Goal: find the pressure at which Cu2HgSiS4 (I-42m) has a density of 5.47 g/cm³ (±0.02 g/cm³). All runs used r2SCAN in VASP. Runs are only available at 0, 2, 4, 6 and 8 GPa.

First run at 0 GPa, result 5.23 g/cm³.

The value is too low, and since pressure raises the density, the next run uses 4 GPa. It gives 5.47 g/cm³.

That meets the target of 5.47 g/cm³ within the tolerance, so no further runs are needed.